# Tuning the volume per atom of TiNi2RuSi8 (Cmmm) by pressure

Goal: find the pressure at which the volume per atom of TiNi2RuSi8 (Cmmm) reaches 14.1 Å³, within 0.1 Å³. Calculated with PET-OMAD-S in UPET 0.3.1. Settings are limited to 0, 4, 8, 12 and 16 GPa. Other values cannot be run.

At 16 GPa the value is 12.9 Å³. The result is too low. From physics, pressure lowers the volume per atom. So the search goes to 12 GPa. It gives 13.1 Å³. Right direction, not far enough. Next: 8 GPa. It gives 13.4 Å³. By a straight line through the last two points, the target lies at about -1.3 GPa. The run at 0 GPa, the closest setting available, gives 14.1 Å³. That is within the tolerance. We stop here.